## Selecting from crystals that contain magnesium by mean nearest-neighbour distance

This brief records a search among 10 crystals that contain magnesium for a mean nearest-neighbour distance of 2.132 Å (tolerance 0.030 Å). Each candidate is calculated in turn with Quantum ESPRESSO 7.5 at the PBE level.

Known values of mean atomic mass for the candidates are listed in the following table.

```
candidate      structure  mean atomic mass (u)
MgPb           NiAs type                   116
RbKMg2F6           Fm-3m                    29
MgCuPBr           P4/mmm                    50
MgInAg2          Heusler                    89
LaMg           CsCl type                    82
Mg6ZnO7             R-3m                    23
MgPt2        cubic Laves                   138
CaMg2N2            P-3m1                    23
Mg2Cd2TeSe3           Cm                    80
Mg7Te2Se2S3         Imm2                    49
```

In earlier results for crystals that contain magnesium, the mean atomic mass and the mean nearest-neighbour distance mostly rise together, so that a higher mean atomic mass tends to accompany a larger mean nearest-neighbour distance. This informs the choice of candidate.

The first result, for LaMg, is 3.433 Å. The value lies above the target. Moving to a lower mean atomic mass, the next choice is Mg6ZnO7 (mean atomic mass: 23 u), with the result 2.128 Å. This crystal therefore meets the requirement, and the search concludes after two runs.